My aim was to find a crystal among 14 crystals of four elements with a Debye temperature of 169 K, allowing a deviation of 20 K. Each candidate was calculated separately with PET-OMat-S in UPET 0.3.1.

For every candidate the mean atomic mass was known beforehand, as shown in the table.

\begin{tabular}{lrr}
\hline
candidate & structure & mean atomic mass (u) \\
\hline
Sc2Ga3InN6 & Pm & 41.50 \\
Mn2Ni4PdPt & Pmm2 & 80.77 \\
ZrNbSiB & R3m & 55.76 \\
CsRbCd2Br6 & Fm-3m & 92.26 \\
Pd3Pt3Si2Ge & P-62m & 114.81 \\
ScAlIn2N4 & Pm & 44.70 \\
HfTi2V2N5 & R-3m & 44.61 \\
CaMgFe4O8 & R3m & 29.70 \\
Al3Ga3As2P4 & Pmm2 & 46.99 \\
Al8AgAu4Pt3 & P1 & 106.05 \\
Ti6CrSiC4 & P-6m2 & 34.61 \\
Ge2SnTe2Se & P-3m1 & 99.69 \\
Ga2InAuSb4 & Pmm2 & 117.28 \\
ScAl2InN4 & R3m & 33.72 \\
\hline
\end{tabular}

For crystals of four elements, earlier results suggest that the Debye temperature is mostly lower when the mean atomic mass is higher. I used this rule to pick candidates.

1. The first candidate I calculated was Ge2SnTe2Se, and its Debye temperature came out as 229 K.
2. This was too high, so I chose a crystal with a higher mean atomic mass next: Al8AgAu4Pt3, whose mean atomic mass is 106.05 u. It gave 247 K.
3. Against my expectation, Al8AgAu4Pt3 moved the result away from the target. So other things besides the mean atomic mass must play a role, and I carried on. Since the result was above the target, I moved to a higher mean atomic mass and tried Ga2InAuSb4 (117.28 u), which gave 152 K.

This crystal is the one I was looking for, so the search ended there.